The question now is at which share of Y replaced by Lu the Debye temperature of YB2 (P6/mmm) reaches 541 K, to within 10 K. I answer it with PET-OMAD-S calculations in UPET. Keep in mind that the only settings I am able to compute are 0, 33.3, 66.7 and 100 %.

Starting at 0 %, I find 746 K.

My first run used a setting at one end of the range, and the value came out too high. That leaves settings on one side only, so I try 33.3 % next, which gives 675 K.

From a straight line through the two latest points I estimate about 96 %. So I run at 100 %, the nearest setting available, and find 545 K.

That meets the target 541 K within the tolerance, and I stop.